The task is to find the number of layers at which SnSeS (P2/m) has a band gap of 0.755 eV, to within 0.002 eV. Calculations with PBEsol+D3, performed in GPAW, provide the answer. Structural relaxation was carried out beforehand, with PBE+D3(BJ). Each run must use one of the following settings: 1, 2, 3 and 5 layers.

Starting at 5 layers, the value comes out as 0.710 eV.
An extreme setting was tried first. Its result falls short of the target, which leaves settings on one side only. Next: 2 layers, with 0.755 eV.
With this value the target of 0.755 eV is met within the tolerance, and the search is finished.